Among crystals that contain antimony, one crystal with the wanted maximum zone-centre phonon frequency without LO shift

Here, 9 crystals that contain antimony are candidates for a maximum zone-centre phonon frequency without LO shift of 262 cm⁻¹, with a tolerance of 20 cm⁻¹. Their maximum zone-centre phonon frequencies without LO shift are calculated singly with PET-MAD-S 1.6, run in UPET 0.3.1, until one fits. The table below lists the candidates together with their volume per atom, as obtained in earlier calculations.

```
candidate   structure  volume per atom (Å³)
Au2PbSb2         Cmcm                  30.6
Al3BSb4          Amm2                  26.5
MoSb          WC type                  19.7
GaIn5SbAs5       P3m1                  28.5
AlGa3Sb2N2         Cm                  18.3
Al3SbAs2         P2/m                  20.1
BiSbO4           Cmmm                  14.3
In4Sb2PN          R3m                  27.1
InAg2Sb         P-6m2                  23.2
```

Among crystals that contain antimony, previous calculations indicate that a larger volume per atom usually goes with a lower maximum zone-centre phonon frequency without LO shift. This trend informs which candidate to examine next. The first calculation, for BiSbO4, yields 696 cm⁻¹. Since the value is too high, the next candidate should have a larger volume per atom. Al3BSb4, with 26.5 Å³, gives 467 cm⁻¹. The result exceeds the target, and the search turns to a larger volume per atom. The choice is Au2PbSb2, at 30.6 Å³, which yields 217 cm⁻¹. Linear estimation gives a volume per atom of about 29.9 Å³ for the target. Among the candidates left, GaIn5SbAs5 lies nearest at 28.5 Å³, and its result is 246 cm⁻¹. With this value close to 262 cm⁻¹, the search has found its crystal after four runs.